Goal: find the share of Ca replaced by Zn at which the mean nearest-neighbour distance of CaTe (NiAs type) equals 2.9725 Å to within 0.0200 Å. Method: TM calculations in VASP 6.6.1. Runs can be done at 0, 50, 83.3 and 100 %, and at no other setting.

At 0 %, the first run gives 3.1805 Å. The result of the first run, made at the edge of the range of settings, was above the target. This leaves settings on one side only. Of these, 83.3 % is run next, with the result 2.8491 Å.

A linear estimate from the last two runs puts the target near 52 %. We use the closest available setting, 50 %. It gives 2.9808 Å. This result is within the tolerance, and the search ends after three runs.